This search covers 14 crystals of space group P3m1. The target maximum zone-centre phonon frequency without LO shift is 178.2 cm⁻¹, with a tolerance of 30.0 cm⁻¹. One candidate at a time is calculated with PBEsol, using the unnamed plane-wave code. We already have the mean nearest-neighbour distance of each candidate from earlier calculations. The values are as follows.

| candidate | mean nearest-neighbour distance (Å) |
|---|---|
| Pt2RhIr | 2.681 |
| CdPbSe2 | 2.703 |
| InBP2 | 2.123 |
| TiGa2Ag | 2.794 |
| ZnCdHgSe3 | 2.542 |
| BaAlSiH | 2.140 |
| HfWN2 | 1.994 |
| TiZnN2 | 1.971 |
| AlGa2In3P6 | 2.426 |
| Al3NiCuRu | 2.508 |
| Zn2Cd2Te3Se | 2.630 |
| AlGa2InP4 | 2.381 |
| MgZnCuO3 | 1.949 |
| InBSbN | 1.891 |

Earlier results for crystals of space group P3m1 help here. In them, mean nearest-neighbour distance and maximum zone-centre phonon frequency without LO shift mostly move in opposite directions. The choice of candidate follows from this.

The first candidate is ZnCdHgSe3. Its maximum zone-centre phonon frequency without LO shift comes out at 213.8 cm⁻¹. The result is too high. The search moves to a larger mean nearest-neighbour distance. The next candidate is Zn2Cd2Te3Se, at 2.630 Å. It yields 214.2 cm⁻¹. The value for Zn2Cd2Te3Se went away from the target. This contradicts the rule of thumb. The mean nearest-neighbour distance is only part of the picture. The search goes on from here. Since the result is too high, the next candidate has a larger mean nearest-neighbour distance. It is Pt2RhIr, whose mean nearest-neighbour distance is 2.681 Å. The calculation gives 228.5 cm⁻¹. Pt2RhIr did not bring the value closer to the target. The rule of thumb fails in this case. So the mean nearest-neighbour distance does not settle everything. We go on with the search. Since the result is too high, the next candidate has a larger mean nearest-neighbour distance. It is CdPbSe2, whose mean nearest-neighbour distance is 2.703 Å. The calculation gives 179.1 cm⁻¹. This is within the tolerance of the target. This crystal is the one we were looking for.